We calculate the density of 11 crystals of space group R-3m that contain carbon one after another, with PET-MAD-S 1.6 in UPET, until one lands within 0.20 g/cm³ of 13.06 g/cm³.

The mean atomic mass of each candidate, known beforehand, appears below.

| candidate | mean atomic mass (u) |
|---|---|
| Tl2CS | 113.2 |
| Ta4NbC5 | 87.7 |
| ZrTa4C5 | 87.5 |
| Hf5C2N3 | 95.8 |
| ZrTa3C4 | 85.3 |
| Nb2GaC | 66.9 |
| SnC | 65.4 |
| Zr2Nb2CN3 | 52.8 |
| Hf3MoC4 | 84.9 |
| Ta2SiC | 100.5 |
| NbWC2 | 75.2 |

Among crystals of space group R-3m that contain carbon, earlier results show that a higher mean atomic mass mostly goes with a higher density. This guides the choice.

The search begins with ZrTa3C4, whose density is 12.24 g/cm³.

The result falls short of the target. We move to a higher mean atomic mass and pick Ta4NbC5 (87.7 u), which gives 13.06 g/cm³.

This is the crystal sought. The search takes two runs in all.